I searched for the biaxial strain in the (100) plane at which the calculated density of ZrTi3O8 (P2/m) equals 4.483 g/cm³ within 0.010 g/cm³. All runs used rigid-ion Morse in LAMMPS 22 Jul 2025. Only a fixed set of settings could be run, namely -3, -1.5, 0, +1.5 and +3 %.

The first run, at 0 %, gave 4.546 g/cm³. It is known that stretching a crystal usually lowers its density. Because the current value was too high, this pointed to +1.5 % as the next setting, and the run there gave 4.478 g/cm³.

This falls within the tolerance, and the search was complete. Between the runs, the value of 4.483 g/cm³ would be met exactly at roughly +1.39 %.